Take HfSeS (single layer). Which share of Se replaced by Te gives it a mean nearest-neighbour distance of 2.595 Å, to within 0.003 Å? We'll find out by running MACE-MPA-0+D3(BJ) in MACE 0.3.16. The choices are 0, 25, 50, 75 and 100 %. Those are the only settings we can run.

First run: 75 %. Result: 2.625 Å. We're above the target. Which way to move? One run can't say. So we try 50 %, and get 2.613 Å. We're closer, but not there yet. Keep going, to 0 %. That gives 2.583 Å. Draw a straight line through the last two runs. It hits the target at about 20 %. The nearest setting we can use is 25 %. There we get 2.595 Å. That is within the tolerance. We stop here.